**Matching a wanted band gap among crystals of space group R3**

Can one of 12 crystals of space group R3 reach a band gap of 5.0 eV? A match within 0.2 eV counts. We test candidates one after another with revTPSS, run in VASP 6.6.1. The structures themselves were not relaxed here. That was done before, with PBEsol.

Here are the candidates with their mean atomic mass, which is already known.

```
candidate   mean atomic mass (u)
Li2TaSbO6                     41
Li2BiPO6                      35
KNaNb2O6                      34
Na7Pt4Sb                      89
NaLiTaNbO6                    40
Li2NbBiO6                     41
Ga2InSb3                     103
Al3GaO6                       25
Al3InO6                       29
Al2GaInSe6                    71
AlGaIn2S6                     52
SrYTiB2O7                     30
```

A rule of thumb guides the next pick. In earlier results for crystals of space group R3, those with a higher mean atomic mass mostly have a smaller band gap.

The search begins with Li2NbBiO6. The calculation gives 1.6 eV.

The result is below the target. We turn to a crystal with a lower mean atomic mass: Al3GaO6, at 25 u. Its result is 5.0 eV.

So the search has found its crystal. It took two runs.